The question here is which uniaxial strain along z brings the volume per atom of SiO2 (rutile) to 7.47 Å³, within 0.01 Å³. I ran LDA in the unnamed code to find it. The available runs cover -3, -2.4, -0.6 and 0 % and nothing in between.

Starting at 0 %, I obtain 7.66 Å³.

With the value too high, I used what is known from physics: stretching a crystal usually gives it more volume. That pointed me to −2.4 %, and the run gave 7.47 Å³. That is close enough, so no further runs were needed.